This section searches 13 crystals that contain lanthanum for one with a longitudinal speed of sound of 4.5 km/s to within 0.1 km/s, calculating the longitudinal speed of sound of each candidate in turn with MACE-MPA-0+D3(BJ) in MACE 0.3.16.

The following table gives the mean atomic mass, known beforehand, for every candidate.

```
candidate    structure  mean atomic mass (u)
LiLaSn2O6        Fm-3m                    48
La4C4SO3            Cm                    57
La2TiPbO6          R-3                    63
LaAlSi2O7           C2                    30
La4Pt4BiSb3      P-43m                   159
KLaAu4O8           I-4                    78
LaLu5Sc2O12         Cm                    65
La4SeSO12           C2                    48
NaLaTe2           R-3m                   104
LaGaIn2O6           R3                    53
KLaZr2O6          Pmm2                    46
LaTaPb2O6         C2/m                    83
CsLaTe2           R-3m                   132
```

In earlier results for crystals that contain lanthanum, mean atomic mass and longitudinal speed of sound mostly move in opposite directions, with a higher mean atomic mass corresponding to a lower longitudinal speed of sound. Candidates are chosen accordingly.

1. Run 1: LaAlSi2O7, longitudinal speed of sound 7.4 km/s.
2. This is too high, so a crystal with a higher mean atomic mass is next: NaLaTe2, with a mean atomic mass of 104 u. It gives 3.2 km/s.
3. From the last two results, a linear estimate places the target at a mean atomic mass of about 81 u. The candidate nearest to this is LaTaPb2O6, with a mean atomic mass of 83 u. It gives 4.4 km/s.

With a deviation from 4.5 km/s inside the tolerance, this crystal is the one sought.